Target: a minimum direct gap of 3.163 eV, within 0.080 eV, for one of 8 crystals that contain zinc. Calculations are done one at a time with HISS in the unnamed code. Before these calculations, all structures had been relaxed using r2SCAN.

Candidates with their known mean atomic mass:

```
candidate   structure  mean atomic mass (u)
ZnPbSe2        Pmn2_1                   108
ZnS            P6_3mc                    49
Mg3ZnTe4        P-43m                    81
Zn2GaIn3O8       R-3m                    48
ZnHgSe2        Pmn2_1                   106
ZnCdTe2          P3m1                   108
ZnS          wurtzite                    49
Zn4Te3Se        P-4m2                    90
```

For crystals that contain zinc, earlier results link a higher mean atomic mass with a smaller minimum direct gap in most cases. Candidates are picked with this in mind. The first calculation, for ZnPbSe2, gives 2.458 eV. To bring the value up, Zn4Te3Se is chosen (mean atomic mass 90 u, lower). Result: 2.460 eV. The result lies below the target. The next candidate therefore has a lower mean atomic mass: Mg3ZnTe4, at 81 u, which gives 3.123 eV. That matches. Search done after three runs.